Sought: a crystal among 15 films that contain magnesium with a band gap of 3.449 eV, to within 0.100 eV. Calculations use PBEsol in VASP, one candidate after another. From earlier calculations, the mean nearest-neighbour distance of every candidate is already known.

| candidate | crystal structure | film | mean nearest-neighbour distance (Å) |
|---|---|---|---|
| MgAgSb(110) | half-Heusler | 6.9 Å | 2.74 |
| MgCdSe2(11-20) | P3m1 | 4.3 Å | 2.53 |
| MgCuSn(110) | half-Heusler | 8.7 Å | 2.62 |
| Mg2AsCl(11-20) | R3m | 4.4 Å | 2.46 |
| Mg3ZnS4(11-20) | P-6m2 | 8.4 Å | 2.38 |
| MgS(110) | rock salt | 9.2 Å | 2.51 |
| LaMgAg2(110) | Heusler | 10.1 Å | 2.90 |
| Mg3ZnO4(110) | P4/mmm | 4.2 Å | 2.10 |
| Mg2SiSnN4(100) | I-4 | 7.1 Å | 1.85 |
| MgBeSe2(11-20) | P3m1 | 11.6 Å | 2.29 |
| Mg5SeS4(11-20) | R3m | 6.0 Å | 2.40 |
| MgAl(001) | P2/m | 22.7 Å | 2.87 |
| NaMgSb(100) | P4/nmm | 11.5 Å | 2.92 |
| LuYMgAl(110) | F-43m | 5.1 Å | 3.02 |
| MgSiO3(100) | Pnma | 9.9 Å | 1.79 |

For films that contain magnesium, earlier results show that the band gap is mostly smaller when the mean nearest-neighbour distance is larger, so the next candidate is chosen with that in mind.

The first calculation, for Mg2SiSnN4(100), gives 0.000 eV. That lies below the target. Choosing a smaller mean nearest-neighbour distance leads to MgSiO3(100), at 1.79 Å, which gives 3.467 eV. This crystal meets the target within the tolerance, which ends the search.